**Search over strain along [111] under uniaxial stress for a target minimum direct gap in MgO (rock salt)**

The task for MgO (rock salt) is to find the strain along [111] under uniaxial stress that brings its minimum direct gap to 4.597 eV, within 0.008 eV, using PBEsol calculations in VASP. Available settings for the runs: 0, +0.5, +1 and +1.5 %, and no others.

Starting point +1 % yields 4.551 eV. That is too low, and one run does not show which way to move, so a second run goes at +0.5 %. It gives 4.601 eV.

That is within tolerance, so the search stops here. By interpolation, the setting for exactly 4.597 eV is about +0.540 %.